The question is which of 11 crystals of space group R-3m that contain platinum has a net spin moment per atom of 0.5 μB, within 0.1 μB. I answer it by calculating the candidates one after another with PBEsol in Quantum ESPRESSO 7.5. Before choosing, I collected the density of states near the Fermi level of each candidate from earlier calculations, as shown in the following table.

| candidate | DOS within 0.2 eV of the Fermi level (states/eV per atom) |
|---|---|
| CoNi2Pt | 1.21 |
| Ni3Pt | 1.58 |
| FePt3 | 0.97 |
| Fe3Pt | 0.89 |
| Fe3Ni4Pt | 1.00 |
| AlCo4Ni2Pt | 1.36 |
| FePt | 0.76 |
| FeNi2Pt | 1.03 |
| Co2Ni2Pt | 1.21 |
| CoNi6Pt | 1.58 |
| Ni2PdPt | 1.50 |

Earlier results for crystals of space group R-3m that contain platinum indicate that the net spin moment per atom tends to be smaller when the density of states near the Fermi level is higher, so I chose candidates with this in mind. I started with FePt. Its net spin moment per atom comes out as 1.6 μB. The value is above the target. I therefore chose AlCo4Ni2Pt, with its higher density of states near the Fermi level of 1.36 states/eV per atom, and got 0.9 μB. Above target, so the next candidate is Ni3Pt, with a higher density of states near the Fermi level of 1.58 states/eV per atom. It gives 0.6 μB. This crystal meets the target of 0.5 μB, and I stopped the search here.